### The strain along [0001] under uniaxial stress at which Ti3V2Ge3 (P6_3/mcm) reaches a chosen uniaxial stress

This section determines the strain along [0001] under uniaxial stress for which Ti3V2Ge3 (P6_3/mcm) attains a uniaxial stress of 2.6 GPa, to within 0.5 GPa, using PBE calculations in VASP. Runs can be carried out only at -1.6, -0.8, +0.8 and +1.6 %, so the answer has to be found among these settings.

The initial run is made at −1.6 % and gives −5.2 GPa. So far the value is too low. Since more stretching needs more tensile stress, the next setting should lie on the side that corrects this, and −0.8 % was chosen. It gave −2.5 GPa.

Drawing a straight line through the last two runs places the target near +0.71 %. The closest setting that can be used is +0.8 %, and there the result is 2.4 GPa. This is close enough to the target to end the search, which took three runs in total.

All runs described in this section appear in the following table, listed in the sequence in which they were made.

```
strain (%)  uniaxial stress (GPa)
−1.6                         −5.2
−0.8                         −2.5
0.8                           2.4
```